The task is to find the biaxial strain in the (0001) plane that brings the lattice thermal conductivity at 300 K of BP (wurtzite) to 479.4 W/(m K), within 8.0 W/(m K). Each run is a calculation with PBEsol in Quantum ESPRESSO. The allowed settings are -1, 0, +1 and +2 %, and no others.

At 0 %, the calculation gives 432.9 W/(m K).
The result is below the target. To learn which way the value moves, we run at −1 %. This gives 484.8 W/(m K).
The result agrees with the target 479.4 W/(m K) within the tolerance. We stop after two runs.
For exactly 479.4 W/(m K), interpolation between the runs suggests about −0.90 %.